**Crystals of space group R-3m that contain copper: screening by Debye temperature**

Which of 15 crystals of space group R-3m that contain copper has a Debye temperature of 352.35 K, within 10.00 K? The Debye temperature is calculated with SevenNet-l3i5 in SevenNet 0.13.0, one candidate at a time.

For every candidate the mean atomic mass is available beforehand:

```
candidate,mean atomic mass (u)
Co6Cu,59.6
InCu2N,64.0
TlCu3O2,71.2
CuIr,127.9
Ba2CuO2F,64.9
CoCu,61.2
Sc3AlCu2O8,29.8
Al2Co3Cu3,52.7
Cu3Ag2,81.3
AlCuTe2,86.4
Co2Cu3,61.7
Al2Cu3Ru3,68.5
Cu3AuO2,69.9
Cu3Ru2,78.6
AlCuO2,30.6
```

The candidates are crystals of space group R-3m that contain copper. Earlier results for crystals of space group R-3m that contain copper indicate that a higher mean atomic mass mostly comes with a lower Debye temperature, and this guides which candidate is tried. A first calculation for InCu2N yields 190.76 K. Below target, so a lower mean atomic mass is needed. AlCuO2, at 30.6 u, gives 585.16 K. A linear estimate through the last two points gives a mean atomic mass of about 50.3 u, so Al2Co3Cu3, at 52.7 u, is next. It yields 343.84 K. This crystal is the one sought, and the search ends after three runs.